For Mo2SeS3 (single layer), we look for the share of S replaced by Te that gives a lattice parameter b of 5.48 Å within 0.02 Å. The lattice parameter b is calculated with PBEsol, using VASP 6.6.1. Runs can be done at 0, 16.7, 66.7, 83.3 and 100 %, and at no other setting.

The first run, at 100 %, gives 5.94 Å.

The result of the first run, made at the edge of the range of settings, was above the target. This leaves settings on one side only. Of these, 66.7 % is run next, with the result 5.75 Å.

A straight line through the last two runs reaches the target at about 19 %. The nearest available setting is 16.7 %, and it gives 5.55 Å.

That was a step in the right direction, though not far enough. At 0 %, further on, the result is 5.49 Å.

With 5.49 Å at 0 %, the target of 5.48 Å is met.